Our goal: tune the biaxial strain in the (001) plane until the mean nearest-neighbour distance of Ti2NbN3 (C2/m) comes to 2.0850 Å, to within 0.0010 Å. Each run is a PBEsol calculation done in VASP. Keep in mind that runs are possible only at -3, -2, -1 and 0 %, and at no other setting.

We begin at 0 %, which gives 2.1132 Å. The result is too high. It helps to recall that stretching a crystal usually moves its atoms apart. Following that, we try -2 %, which gives 2.0941 Å. Putting a straight line through the last two results puts the target at roughly -3.0 %. The closest setting is -3 %, and there we get 2.0852 Å. That is within the tolerance, and the search stops after three runs.